### Searching crystals that contain selenium for a wanted maximum zone-centre phonon frequency without LO shift

We search 15 crystals that contain selenium for a maximum zone-centre phonon frequency without LO shift of 170.8 cm⁻¹. The tolerance is 20.0 cm⁻¹. Candidates are calculated one at a time with PBEsol in VASP. The following table lists the mean nearest-neighbour distance of the candidates. All values come from earlier calculations.

| candidate | mean nearest-neighbour distance (Å) |
|---|---|
| MgPbTeSe (Pmm2) | 2.8019 |
| Al2SeS2 (Imm2) | 2.3057 |
| Cd5TeSe2S2 (Imm2) | 2.5874 |
| Cd3Se2S (I-4m2) | 2.5860 |
| TaNbSe8 (P422) | 2.5617 |
| Cd3SnTeSe3 (P3m1) | 2.7047 |
| Sn2TeSe (R-3m) | 3.0246 |
| Cd4Te3Se (P-4m2) | 2.7531 |
| Be4CdSe3S2 (I-4m2) | 2.2125 |
| Pb5SeS4 (R-3m) | 2.9625 |
| Be4CdSe5 (I-4m2) | 2.2729 |
| Ca2MgSe3 (P-3m1) | 2.8426 |
| HfSe2 (Pca2_1) | 2.6193 |
| LiSiBSe4 (I-4) | 2.1671 |
| CuSe (zinc blende) | 2.3411 |

Among crystals that contain selenium, a larger mean nearest-neighbour distance mostly goes with a lower maximum zone-centre phonon frequency without LO shift. Earlier results show this. It guides which candidate to try next.

The search begins with TaNbSe8, which gives 263.6 cm⁻¹. The result is too high. Cd4Te3Se has a larger mean nearest-neighbour distance, namely 2.7531 Å. It comes out at 170.7 cm⁻¹. The target was 170.8 cm⁻¹. This crystal meets it, so the search stops here.